Using UPET with PET-OMat-S, runs at several values of the pressure are made until the volume per atom of Li2LaIn (Heusler) is within 0.060 Å³ of 22.232 Å³. Runs are available only at the following settings: 0, 0.5, 1 and 2 GPa.

Starting at 2 GPa, the calculation gives 21.467 Å³. At this point the value is too low. We know that pressure lowers the volume per atom. Following that, the next choice is 0.5 GPa, and the result is 22.271 Å³. This is close enough to 22.232 Å³, so no further runs are needed.